**Biaxial strain in the (010) plane and the density of FeNiB (Fmmm)**

The runs below seek the biaxial strain in the (010) plane at which FeNiB (Fmmm) has a density of 7.89 g/cm³, within 0.02 g/cm³. All of them were carried out with MACE-MPA-0 in MACE 0.3.16. Runs can be carried out at -3, -2, -1 and 0 % and at no other settings.

The search begins at 0 %, where the result is 7.78 g/cm³. The result up to here was too low. Given that stretching a crystal usually lowers its density, the appropriate next setting was −1 %, and it gave 7.89 g/cm³. This meets the target of 7.89 g/cm³ within the tolerance, and the search stopped after two runs in total.